# Search among crystals that contain indium for a target minimum direct gap

Which of 11 crystals that contain indium has a minimum direct gap of 0.57 eV, within 0.04 eV? The minimum direct gap is calculated for one candidate at a time, with r2SCAN+D3(BJ) in the unnamed code. For each candidate, the volume per atom had already been calculated. These values are collected in the table below.

```
candidate          volume per atom (Å³)
GaIn5Se6 (Cm)                     28.71
AgInTe2 (I-42d)                   33.47
Al2In2As3P (Amm2)                 24.49
GaInN2 (R-3m)                     10.87
GaInSbAs (Cm)                     28.21
ScInCdO4 (R3m)                    13.61
InS (R-3m)                        26.51
GaIn3Se3S (P3m1)                  27.55
In4Se3S3 (P2/m)                   24.30
In4Te2SeS (P3m1)                  31.92
In2Se3 (P-3m1)                    25.86
```

For crystals that contain indium, earlier results indicate that the minimum direct gap mostly falls as the volume per atom rises. Candidates were therefore chosen on this basis. First, In4Se3S3 is calculated, giving a minimum direct gap of 0.76 eV. A crystal with a larger volume per atom is required, as the last value is too high. GaIn3Se3S, whose volume per atom is 27.55 Å³, yields 0.96 eV. The result for GaIn3Se3S has moved away from the target, against the rule of thumb, so the volume per atom is not all that counts. The search is continued. With the result too high, AgInTe2 is taken next, as its volume per atom of 33.47 Å³ is larger. It gives 0.59 eV. The target of 0.57 eV is matched within the tolerance by this crystal, and the search was closed after three runs.